Question: which of 10 bismuth-doped crystals that contain sulfur has a substitution energy of 2.3 eV, within 0.2 eV? The substitution energy is calculated for one candidate at a time, with MACE-MPA-0+D3(BJ) in MACE 0.3.16.

Listed here: change in volume per atom for every candidate, taken from earlier calculations.

| candidate | crystal structure | defect | change in volume (%) |
|---|---|---|---|
| FeAg2SnS4 | Fmm2 | Bi-doped, cell of 32 atoms | 0.7 |
| PtSnS4 | P3m1 | Bi-doped, cell of 36 atoms | 0.6 |
| WTeS | P-6m2 | Bi-doped, cell of 24 atoms | 0.2 |
| Hf2Se3S | P3m1 | Bi-doped, cell of 24 atoms | 4.1 |
| Mo4SeS7 | Pm | Bi-doped, cell of 24 atoms | 3.0 |
| Ti2Sn2SeS7 | P3m1 | Bi-doped, cell of 36 atoms | 0.9 |
| W2Mo2SeS7 | P3m1 | Bi-doped, cell of 48 atoms | 0.7 |
| ZrHfSnS6 | P3m1 | Bi-doped, cell of 36 atoms | 1.8 |
| Mo4Se3S5 | P3m1 | Bi-doped, cell of 36 atoms | 2.0 |
| HfSeS | P-3m1 | Bi-doped, cell of 36 atoms | 2.5 |

Guide for the choice: in earlier results for bismuth-doped crystals that contain sulfur, change in volume per atom and substitution energy mostly rise together.

1. For Bi-doped PtSnS4, taken first, the substitution energy is 1.2 eV.
2. The result is below target. Next comes Bi-doped Ti2Sn2SeS7, whose change in volume per atom is larger at 0.9 %, and it gives 1.3 eV.
3. The last two results, joined by a straight line, point to a change in volume per atom of about 3.9 %. Taking Bi-doped Hf2Se3S, at 4.1 %, gives 4.1 eV.
4. Linear estimate: target at a change in volume per atom near 2.0 %. Of the remaining candidates, Bi-doped Mo4Se3S5 at 2.0 % comes closest. Result: 2.4 eV.

This is the crystal that was looked for, so the search stops here.